### BaTiSi3O9 (P-6c2): finding the right biaxial strain in the (10-10) plane for a target volume per atom

So for BaTiSi3O9 (P-6c2), we're looking for the biaxial strain in the (10-10) plane where the volume per atom comes out at 13.921 Å³, within 0.020 Å³. The runs are PET-OMat-S, done in UPET 0.3.1. Runs are possible at -1, -0.5, 0, +0.5 and +1 %. That's the full list.

Start with 0 %. It comes out at 13.842 Å³.

So far the value is too low. We know that stretching a crystal usually gives it more volume. So the next setting is +0.5 %. It gives 13.927 Å³.

That is within the tolerance. We stop here.